This section determines the biaxial strain in the (001) plane for which Na4AgCl5 (Immm) has a density of 3.008 g/cm³, with a tolerance of 0.007 g/cm³. The calculations were done with VASP at the PBEsol level. Settings other than -4.5, -3, -1.5 and 0 % cannot be run.

At 0 %, the calculated value is 2.914 g/cm³. Given that the present value is too low and that stretching a crystal usually lowers its density, the appropriate next setting is −1.5 %. It gives 2.962 g/cm³. A straight line through the last two runs reaches the target at about −2.9 %. The nearest available setting is −3 %, which gives 3.010 g/cm³. This is within the tolerance, and the search ends.